## Target minimum direct gap for AlF3 (ReO3 type): search over biaxial strain in the (111) plane

This search targets a minimum direct gap of 8.391 eV, within 0.010 eV, for AlF3 (ReO3 type), varying the biaxial strain in the (111) plane. All runs use PBE in Elk. All structures were relaxed with PBEsol before these calculations. Runs can be performed at -0.75, 0, +0.75 and +1.5 %, and at no other setting.

Run 1 is made at 0 % and gives 8.512 eV. The result exceeds the target. To establish the direction, a second run is made at +0.75 %. It gives 8.390 eV. This is within the tolerance, and the search was stopped after two runs.